### Searching crystals that contain barium for a given Debye temperature

Calculations with PET-MAD-S 1.6, run in UPET, are made one candidate at a time to find which of 11 crystals that contain barium reaches a Debye temperature of 113.49 K, within 10.00 K.

Below, the mean nearest-neighbour distance of each candidate is given as found in earlier calculations.

```
candidate	mean nearest-neighbour distance (Å)
Ba2MgWS6 (Fm-3m)	2.60
BaSrF4 (P4/mmm)	2.56
Ba2SrSO6 (Fm-3m)	2.00
BaPtPb (P2_13)	2.90
BaCdF4 (R-3m)	2.38
BaTiAg2Se4 (I222)	2.58
BaW2O6 (C2/m)	1.99
Ba4Cu4SbAsP2 (Imm2)	2.77
Ba2CaMoO6 (Fm-3m)	2.16
BaCa7Pb16 (Pm)	3.25
BaB6 (Pm-3m)	1.95
```

Among crystals that contain barium, a larger mean nearest-neighbour distance mostly goes with a lower Debye temperature, according to earlier results. The search uses this to choose the next candidate.

Calculating BaB6 first gives a Debye temperature of 752.02 K. The result lies above the target. The next candidate therefore has a larger mean nearest-neighbour distance: BaCa7Pb16, at 3.25 Å, which gives 111.38 K. This crystal meets the target within the tolerance, which ends the search after two runs.